Here we search for the biaxial strain in the (001) plane that brings the density of Zn3Hg2Te5 (I-4m2) to 6.493 g/cm³, to within 0.010 g/cm³. Each trial is a calculation with rev-vdW-DF2 in VASP 6.6.1. Only -3, -1.5, 0, +1.5 and +3 % are available as settings for the runs, and any answer must be chosen from among them.

We begin with a first run at +1.5 %, which gives 6.427 g/cm³. With a value that is too low, we can use what physics tells us to pick the next setting. In this case stretching a crystal usually lowers its density, which points toward 0 %, and that setting gives 6.498 g/cm³.

That result is close enough to the target, 6.493 g/cm³, and the search ends after two runs. Interpolating between the calculated points, we estimate that the value would be exactly 6.493 g/cm³ at roughly +0.11 %.